For ZnGeAsN (P3m1), the lattice parameter c depends on the pressure. Runs with PBE in Quantum ESPRESSO are used to find where it equals 6.35 Å, within 0.01 Å. Runs are possible at 0, 2.5, 5 and 7.5 GPa and at no other setting.

At 7.5 GPa, the calculation yields 6.24 Å.
At this stage the value is too low. Because pressure usually shortens the lattice parameters, the search moves to 2.5 GPa. The result is 6.31 Å.
The last two runs define a straight line. It meets the target at roughly -0.4 GPa, so the next run is at 0 GPa. The value is 6.35 Å.
With this result the target is met within the tolerance. In total the search took three runs.